Goal: find the pressure at which the lattice parameter b of ReSnS4 (P2/m) reaches 3.34 Å, within 0.01 Å. Calculations with r2SCAN+rVV10 in VASP answer this. We can run at 0, 2, 4 and 6 GPa, nothing in between.

A first calculation at 0 GPa yields 3.39 Å.

Pressure usually shortens the lattice parameters. With the current value too high, that points to 4 GPa, which gives 3.34 Å.

This is within the tolerance, so the search ends.